Among 16 crystals that contain germanium, we look for one with a minimum direct gap of 5.987 eV ± 0.200 eV. Candidates are calculated one by one with HSE06 in VASP 6.6.1. Relaxation of the structures was done first, with PBEsol.

The mean atomic mass of each candidate is already known:

```
candidate   structure  mean atomic mass (u)
BaAlGeH          P3m1                  59.5
Si5Ge            P3m1                  35.5
Cd2GeO4         I-42d                  51.6
MgGeN2         P2_1/c                  31.2
Ge2TeSe           R3m                  88.0
Si2Ge3SnN8         Pm                  36.1
Si2Ge3            R3m                  54.8
SiGe            I-4m2                  50.4
GeO2         P4_2/mnm                  34.9
Cd2GeSnO6          R3                  51.2
TiGeO4           P6_3                  30.7
TiGeO3           P4mm                  33.7
SiGeSn2          P3m1                  84.5
HfGeO4           Amm2                  52.5
SiGe             Ama2                  50.4
TiGe2O6          C2/c                  32.1
```

Earlier results for crystals that contain germanium show that those with a higher mean atomic mass mostly have a smaller minimum direct gap. This guides the choice.

The first candidate is Si2Ge3SnN8. Its minimum direct gap comes out as 3.719 eV.

The result is below the target. A lower mean atomic mass is needed, so TiGeO4 (30.7 u) comes next and gives 6.123 eV.

With 6.123 eV, TiGeO4 meets the target. The search took two runs.